The question is which pressure brings the density of CdPbAsCl (P3m1) to 6.8 g/cm³, within 0.1 g/cm³. It is answered by rev-vdW-DF2 calculations carried out with VASP. Runs are available at 0, 1.5, 3 and 4.5 GPa and at no intermediate or further settings.

The first calculation is done at 0 GPa and gives 6.5 g/cm³. The result so far is too low. Since pressure raises the density, the next run used 3 GPa, which gave 7.1 g/cm³.

A linear estimate based on the last two runs gives 1.5 GPa. This is rounded to the nearest available setting, 1.5 GPa, which gives 6.8 g/cm³. This is within the tolerance, so the search ends after three runs.